Looking through crystals that contain gallium for a given bulk modulus

I used PBEsol in the unnamed plane-wave code to find which of 11 crystals that contain gallium reaches a bulk modulus of 46.4 GPa. The tolerance was 5.0 GPa, and each run covered one candidate.

Here is the mean nearest-neighbour distance of each candidate, taken from earlier calculations.

```
candidate,mean nearest-neighbour distance (Å)
Ga4SbAs2P (Cm),2.42
Y2GaInO6 (P-6m2),2.06
MnGa2O4 (spinel),2.00
Ga3BAs3N (Cm),2.03
AlGa2N3 (Cmc2_1),1.91
AlGa4InAs2P4 (Cm),2.39
Al3GaSb3P (R3m),2.51
ThGa12 (Fm-3m),2.45
LiGaSb (P6_3/mmc),2.86
AlGa3Cd4As4S4 (R3m),2.41
Cs2LiGaH6 (P-3m1),2.05
```

The choice was guided by earlier results for crystals that contain gallium. In those, a larger mean nearest-neighbour distance mostly came with a lower bulk modulus.

AlGa2N3 came first. Its bulk modulus is 193.0 GPa.

The value is too high. Next came ThGa12, with a larger mean nearest-neighbour distance of 2.45 Å. That gives 63.2 GPa.

A straight line through the last two results puts the target at a mean nearest-neighbour distance of about 2.52 Å. Al3GaSb3P comes nearest among those left, at 2.51 Å. It gives 59.3 GPa.

The result is above the target. I moved to a crystal with a larger mean nearest-neighbour distance, LiGaSb with 2.86 Å. It comes out at 47.4 GPa.

That settles it, after four runs in total.